Target formation energy among crystals that contain indium

The search covers 14 crystals that contain indium. Formation energy is calculated successively with PBE in VASP until a value within 0.08 eV/atom of -0.44 eV/atom is found.

Mean atomic mass is already known for each candidate:

```
candidate     structure  mean atomic mass (u)
YSc2AlIn2N6          C2                    43
InAgAu3Bi         P-6m2                   170
AlIn5N6            P3m1                    57
In2TeC              R3m                    92
In4P3Cl3             Cm                    66
AlInCu2O4         P-31m                    42
InSe          rock salt                    97
In4GeO8            C2/m                    51
AlGaIn3Sb3N2         Cm                    83
InAg2              R-3m                   110
Sc2In2CdHgC4      P-4m2                    68
AlIn3As4          P-43m                    84
Zr2InAgO6         I-42m                    50
GaInAg2Te4         Aem2                   114
```

For crystals that contain indium, earlier results indicate that the formation energy is mostly higher where the mean atomic mass is higher. Candidates are selected accordingly.

The search starts with AlGaIn3Sb3N2, which gives 0.02 eV/atom.

This is too high, so a crystal with a lower mean atomic mass is next: In4P3Cl3, with 66 u. It gives -0.44 eV/atom.

The result matches -0.44 eV/atom, so this crystal is the one sought. The search ends after two runs.